The target is a strain normal to the plane of 0.90 % for GaAs (wurtzite), with a tolerance of 0.10 %. The setting varied is the biaxial strain in the (10-10) plane. Each run uses PBE in GPAW 26.7.0. Calculations could be carried out at -2, -1, +1 and +2 % and at no other settings.

The first run, at +1 %, gives -0.52 %. The value obtained so far is too low. Since a crystal that is stretched in a plane usually gets thinner across it, the search moves to -1 %. This run gives 0.57 %.

Fitting a straight line to the last two runs points to about -1.6 %. We take -2 % as the nearest option. The result is 1.17 %. Between -2 % and -1 % there is no further setting to try. The target of 0.90 % falls between their results, yet neither is close enough. Of the two, -2 % comes closest with 1.17 %. A straight line through both results crosses the target at roughly -1.6 %.